The question is which of 11 crystals of space group R32 that contain molybdenum has a lattice parameter a of 7.34 Å within 0.03 Å. To answer it, we calculate the lattice parameter a with PBEsol in GPAW, taking the candidates one by one. To steer the search we use the mean atomic mass, which is already known for every candidate, as shown in the table below.

| candidate | mean atomic mass (u) |
|---|---|
| Co5Mo3 | 73 |
| Cr3Mo3Si2 | 63 |
| Nb3Al2Mo3 | 78 |
| Ta5Mo3 | 149 |
| Mo3AsP2 | 71 |
| Nb3Pt2Mo3 | 120 |
| Cr3Mo3Pb2 | 107 |
| Cr3Mo3Ge2 | 74 |
| Ru5Mo3 | 99 |
| Cr3Ga2Mo3 | 73 |
| Cr3Mo3Sn2 | 85 |

For crystals of space group R32 that contain molybdenum, earlier results suggest that the mean atomic mass and the lattice parameter a tend to rise together: a higher mean atomic mass mostly comes with a larger lattice parameter a. This helps us choose among the candidates. The first candidate is Mo3AsP2, and the calculation gives a lattice parameter a of 5.63 Å. As the last result is too low, we pick Ta5Mo3, whose mean atomic mass of 149 u is higher, and find 7.32 Å. The result lies close enough to the target of 7.34 Å, and this crystal is therefore the one sought.